**Target volume per atom of AlGa3O6 (Cm): scan over pressure**

The task was to find the pressure at which the volume per atom of AlGa3O6 (Cm) reached 10.666 Å³, within 0.020 Å³. This was answered with calculations using PBE in SIESTA. The available settings were 0, 2, 4 and 8 GPa, and no runs were made at other values.

We started at 0 GPa, which gave 10.784 Å³.
Because pressure lowers the volume per atom, a value that was too high pointed towards 4 GPa. The run at 4 GPa gave 10.528 Å³.
The last two runs, joined by a straight line, pointed to about 1.8 GPa. The next run was therefore made at 2 GPa, the nearest available setting, and gave 10.653 Å³.
That result was close enough to 10.666 Å³, so the search stopped after three runs.